The task: find, among 10 crystals of space group I4/mmm that contain germanium, a crystal whose maximum instantaneous d-shell moment comes within 0.050 μB of 1.014 μB. w2dynamics 1.1.5 on the bands of Quantum ESPRESSO 7.5 computes one candidate after the other with PBEsol+DMFT. All calculations start from crystal structures that r2SCAN has already relaxed. DMFT describes the paramagnet at 600 K.

The following table collects the maximum lasting d-shell moment of each candidate, as known from earlier calculations.

```
candidate,max. lasting moment of a d shell (μB)
VGe2,0.2
TaVGe,0.9
Sc2Ga4FeGe2,0.2
SrPd2Ge2,0.0
SrNi2Ge2,0.1
MoGe2,0.0
TaNbGe,0.1
VCo2Ge2,2.4
CaCo2Ge2,0.1
TiVGe,0.2
```

The search draws on a trend in earlier results for crystals of space group I4/mmm that contain germanium. Those with a larger maximum lasting d-shell moment mostly show a larger maximum instantaneous d-shell moment.

For TaVGe, the first candidate, the calculation returns 2.124 μB. Too high. We turn to SrPd2Ge2, whose maximum lasting d-shell moment is smaller at 0.0 μB, and obtain 0.708 μB. Too low. We turn to VGe2, whose maximum lasting d-shell moment is larger at 0.2 μB, and obtain 1.903 μB. To bring the value down, we try SrNi2Ge2, with a maximum lasting d-shell moment of 0.1 μB, which is smaller. It returns 0.982 μB. This is the crystal the search is after, found after four runs.